## Tuning the band gap of ScInN2 (P4/mmm) by pressure

For ScInN2 (P4/mmm), the pressure giving a band gap of 0.461 eV, within 0.007 eV, is located through LDA calculations in GPAW 26.7.0. The available settings are limited to 0, 3, 6 and 12 GPa. No other values can be run.

The search begins at 0 GPa, with a result of 0.606 eV.
The first run already used a setting at the end of the range, and its value came out too high. That leaves only the settings on one side of it, so the next run uses 6 GPa. It gives 0.537 eV.
A linear estimate from the last two runs puts the target at about 12.6 GPa. The run at 12 GPa, the closest setting, gives 0.465 eV.
This is close enough to 0.461 eV. The search is complete.

The table below lists all runs described above, in the order in which they were made.

| pressure (GPa) | band gap (eV) |
|---|---|
| 0 | 0.606 |
| 6 | 0.537 |
| 12 | 0.465 |